## Search for a target substitution energy among indium-doped crystals

Which of 15 indium-doped crystals has a substitution energy of -2.2 eV, within 0.2 eV? To answer this, the substitution energy is computed for each candidate in turn, with PBEsol in Quantum ESPRESSO. Earlier calculations give the following values of change in volume per atom for the candidates.

```
candidate,crystal structure,defect,change in volume (%)
SnPbF4,C222_1,"In-doped, cell of 24 atoms",-0.972
Ge,diamond,"In-doped, cell of 32 atoms",1.518
MgZnO2,P3m1,"In-doped, cell of 32 atoms",2.659
SiGe5,P3m1,"In-doped, cell of 24 atoms",2.444
ZnCdO2,P3m1,"In-doped, cell of 32 atoms",-0.249
NiSi2,Immm,"In-doped, +2% biaxial strain in the (110) plane, cell of 24 atoms",1.596
PtS,P4_2/mmc,"In-doped, cell of 32 atoms",1.798
NbSiC2,P3m1,"In-doped, cell of 36 atoms",0.718
WO3,P4/ncc,"In-doped, cell of 32 atoms",6.056
NaTlO2,R-3m,"In-doped, cell of 28 atoms",-1.169
AlGeP,P3m1,"In-doped, cell of 24 atoms",1.776
CdSe,zinc blende,"In-doped, cell of 32 atoms",1.080
Ta6SiGe,Pm-3,"In-doped, cell of 32 atoms",1.599
W2Si3C5,R3m,"In-doped, cell of 40 atoms",2.329
Hf2GeO6,C222,"In-doped, cell of 36 atoms",3.053
```

Previous results for indium-doped crystals show change in volume per atom and substitution energy rising together in most cases, those with a larger change in volume per atom having a higher substitution energy. This was used to direct the search.

1. For the first candidate, In-doped SnPbF4, the substitution energy comes out as 1.0 eV.
2. The value exceeds the target. The next candidate therefore has a smaller change in volume per atom: In-doped NaTlO2, at -1.169 %, which gives -2.3 eV.

This crystal is therefore the one sought.